We search among 15 films with (001) faces for a crystal with an electron affinity of 4.047 eV, within 0.200 eV. We calculate the electron affinity for one candidate at a time with HSE06 in VASP 6.6.1. The geometries stem from an earlier relaxation at the PBE level.

The following table collects the band gap of each candidate as obtained in earlier calculations.

```
candidate      crystal structure                    film  band gap (eV)
GeO2(001)               P4_12_12                   9.1 Å            3.8
Ge(001)                  diamond        11.5 Å, H-capped            1.5
SnO2(001)                 rutile                   9.7 Å            2.0
Ge5Se2O8(001)                  –  9 Å, Se at the surface            2.3
PbTe(001)              rock salt                  19.7 Å            1.5
Ba2TiO4(001)              I4/mmm                  20.2 Å            3.2
BiVO4(001)                I4_1/a                  11.8 Å            3.5
KNa2F3(001)                    –  8 Å, Na at the surface            6.6
SrO(001)               rock salt                  15.6 Å            3.4
ZrSiO4(001)               I4_1/a                  13.3 Å            5.7
MgO(001)               rock salt                   4.2 Å            4.7
CsCl(001)              rock salt                   3.5 Å            5.5
LiCl(001)              rock salt                   7.7 Å            6.9
Ag2Se(001)            P2_12_12_1                  15.4 Å            0.4
RbBH4(001)                 F-43m                  13.9 Å            6.7
```

The choice of candidates follows a trend seen in earlier results for films with (001) faces. In these, a larger band gap usually comes with a smaller electron affinity.

We start with SnO2(001) and obtain an electron affinity of 5.780 eV.

Since the result is too high, the next candidate has a larger band gap. GeO2(001) (3.8 eV) gives 5.589 eV.

A larger band gap should lower the result, so we calculate CsCl(001), with 5.5 eV, and find 1.111 eV.

From a straight line through the two most recent results, the target corresponds to a band gap of about 4.4 eV. The closest remaining crystal is MgO(001) (4.7 eV), with a result of 1.690 eV.

After four runs, we close the search without a suitable crystal. To meet the target of 4.047 eV, the crystal needs a band gap between 3.8 eV and 4.7 eV according to the data and the search rule. No remaining candidate falls in this interval, and GeO2(001) comes closest at 5.589 eV.